Using PBE in Quantum ESPRESSO 7.5, we search for the biaxial strain in the (0001) plane that gives Zr4HfCN4 (R3m) a mean nearest-neighbour distance of 2.313 Å, within 0.003 Å. Only the settings -3, -1.5, 0, +1.5 and +3 % were available for the calculations.

The search begins at 0 %, with a result of 2.285 Å. The value so far is too low. Since stretching a crystal usually moves its atoms apart, the next setting should lie on the side that corrects this, so we try +1.5 %, which gives 2.299 Å. A linear estimate from the last two runs puts the target near +3.0 %, so we run at +3 %, the closest setting available, and get 2.315 Å. That is close enough to the target of 2.313 Å, and the search stops after three runs.